To find which of 15 crystals that contain scandium reaches a Young's modulus of 75 GPa to within 10 GPa, candidates were calculated in turn using MACE-MPA-0 as implemented in MACE 0.3.16.

For each candidate, the volume per atom had already been calculated. These values are as follows.

```json
[
  {"candidate": "HoScSb2", "structure": "R-3m", "volume per atom (Å³)": 27.415},
  {"candidate": "ScFeAu2O4", "structure": "P-3m1", "volume per atom (Å³)": 13.621},
  {"candidate": "CsScWMoO8", "structure": "P3m1", "volume per atom (Å³)": 21.685},
  {"candidate": "Sc3GaN4", "structure": "C2/m", "volume per atom (Å³)": 11.041},
  {"candidate": "YSc4N5", "structure": "I4/m", "volume per atom (Å³)": 12.244},
  {"candidate": "ScZr3", "structure": "Cu3Au type", "volume per atom (Å³)": 23.143},
  {"candidate": "Sc4AlN5", "structure": "I4/m", "volume per atom (Å³)": 10.898},
  {"candidate": "ScZn3InO6", "structure": "R3m", "volume per atom (Å³)": 12.918},
  {"candidate": "LuScSiGeO7", "structure": "P1", "volume per atom (Å³)": 12.742},
  {"candidate": "YScAs2", "structure": "P4/mmm", "volume per atom (Å³)": 22.974},
  {"candidate": "ScBS3", "structure": "I-4m2", "volume per atom (Å³)": 17.643},
  {"candidate": "ScTaGe4", "structure": "F222", "volume per atom (Å³)": 16.866},
  {"candidate": "Sc6In2O", "structure": "Fm-3m", "volume per atom (Å³)": 20.434},
  {"candidate": "LiMg2Sc3In2", "structure": "P-4m2", "volume per atom (Å³)": 22.058},
  {"candidate": "Li2ScTaCo4", "structure": "R-3m", "volume per atom (Å³)": 13.024}
]
```

In earlier results for crystals that contain scandium, the Young's modulus mostly falls as the volume per atom rises, and this relation guided which candidate came next. The initial candidate, Sc6In2O, has a calculated Young's modulus of 116 GPa. Too high a value calls for a larger volume per atom, so ScZr3, with 23.143 Å³, follows and gives 83 GPa. This crystal is therefore the one that was sought, and the search ended there.